# Screening crystals of the NiAs type for a prescribed maximum zone-centre phonon frequency without LO shift

A crystal with a maximum zone-centre phonon frequency without LO shift of 191.24 cm⁻¹ within 10.00 cm⁻¹ is sought among 11 crystals of the NiAs type. The calculations, performed one candidate at a time, employ PBEsol in VASP.

Previously calculated values of the mean nearest-neighbour distance are available for all candidates and are reported in the table that follows.

| candidate | mean nearest-neighbour distance (Å) |
|---|---|
| MoP | 2.4424 |
| PtSn | 2.7310 |
| CoSe | 2.4154 |
| CrN | 1.9984 |
| PdTe | 2.7815 |
| RhTe | 2.7047 |
| AlP | 2.5142 |
| CrSb | 2.6915 |
| NbAs | 2.6286 |
| NbTe | 2.7650 |
| CoSi | 2.2954 |

As earlier results for crystals of the NiAs type show, candidates whose mean nearest-neighbour distance is larger usually have a maximum zone-centre phonon frequency without LO shift that is lower. The search is steered by this trend.

The first candidate is CrN, with a calculated maximum zone-centre phonon frequency without LO shift of 674.90 cm⁻¹. The value lies above the target. The next candidate, NbTe, has a larger mean nearest-neighbour distance of 2.7650 Å and gives 211.11 cm⁻¹. The result being too high, the search proceeds to PdTe, whose mean nearest-neighbour distance of 2.7815 Å is larger. It returns 185.24 cm⁻¹. With this result, the desired crystal has been found after three runs in total.